Thickness of a film with (001) faces needed for a chosen minimum direct gap in CaO (rock salt)

At which thickness of a film with (001) faces does the minimum direct gap of CaO (rock salt) reach 3.23 eV, within 0.01 eV? We answer this with PBEsol calculations in FLEUR. We can only run the calculations at 7.2, 9.6, 11.9 and 14.3 Å.

First run: 14.3 Å, giving 3.33 eV.
After a first run at the end of the range that came out too high, only one direction is left. 11.9 Å gives 3.30 eV.
Still short of the target. We go on to 9.6 Å, which gives 3.24 eV.
This is within the tolerance, so the search ends.